Here the strain along [001] under uniaxial stress is varied until the volume per atom of AlP (zinc blende) comes to 20.142 Å³, allowing 0.008 Å³ either way. Each run is an LDA calculation in GPAW. Only the following settings can be run: 0, +0.8, +1.6 and +2.4 %.

The first calculation is at +1.6 % and yields 20.190 Å³. The value so far is too high. Since stretching a crystal usually gives it more volume, the next setting to try is +0.8 %, which gives 20.138 Å³. This result is close enough to 20.142 Å³, and the search ends after two runs.